**Tuning the minimum direct gap of KLiBi2O6 (R32) through the pressure**

This search looks for the pressure at which the minimum direct gap of KLiBi2O6 (R32) equals 0.345 eV, with a tolerance of 0.010 eV. The calculations are done with PBEsol in CP2K 2026.2. Results can be obtained at 0, 3, 6, 9 and 12 GPa, but not at intermediate settings.

The search begins at 0 GPa, which gives 0.257 eV. A value too low at the extreme setting leaves settings on one side only. Of these, 6 GPa comes next. Its result is 0.377 eV. A straight line through the last two runs reaches the target at about 4.4 GPa. The nearest available setting is 3 GPa, which gives 0.314 eV. The target of 0.345 eV falls between the results of the neighbouring settings 3 GPa and 6 GPa. Both results lie outside the tolerance, so no setting is found. Of the two, 3 GPa comes closest, with 0.314 eV. Interpolating linearly gives about 4.5 GPa.